The biaxial strain in its plane at which NbMoTe4 (single layer) attains a work function of 5.15 eV, within 0.01 eV, is sought through calculations with PBEsol in GPAW. The runs are restricted to 0, +1, +2 and +4 %.

Run one, at 0 %, gives 5.04 eV.
A value below the target at the outermost setting leaves settings on one side only. The next, +2 %, yields 5.13 eV.
Continuing in the same direction to +4 % gives 5.16 eV.
As this lies within the tolerance, no further runs are needed. The search took three runs.
Interpolation between the runs places the exact value of 5.15 eV at about +3.33 %.